Adjusting the biaxial strain in the (001) plane to set the density of La2MgO4 (I4/mmm)

The aim was to find the biaxial strain in the (001) plane that brings the density of La2MgO4 (I4/mmm) to 6.58 g/cm³, within a tolerance of 0.01 g/cm³, on the basis of PBEsol calculations carried out in Quantum ESPRESSO 7.5. Runs can be carried out only at -0.8, 0, +0.8 and +1.6 %, with no intermediate settings.

We began at 0 %, which yields 6.51 g/cm³. With the current value too low, the choice of the next setting follows from the fact that stretching a crystal usually lowers its density. Accordingly, -0.8 % is calculated next and yields 6.58 g/cm³. The result lies close enough to 6.58 g/cm³ to fall within the tolerance, and no further runs are needed.